Target density of AgI (wurtzite) and the corresponding pressure

At what pressure does AgI (wurtzite) have a density of 5.879 g/cm³, within 0.030 g/cm³? This is determined by calculation, using PBEsol in VASP. The settings that can be calculated are 0, 1, 2 and 4 GPa. Values in between cannot be run.

The first run, at 1 GPa, gives 5.976 g/cm³. The result stands too high, and pressure raises the density. On that basis 0 GPa is chosen next and gives 5.815 g/cm³. No available setting is acceptable. The results for 0 GPa and 1 GPa, adjacent in the range, lie either side of the target of 5.879 g/cm³ but both outside tolerance. 0 GPa gives the nearer value, 5.815 g/cm³, and linear interpolation suggests about 0.4 GPa.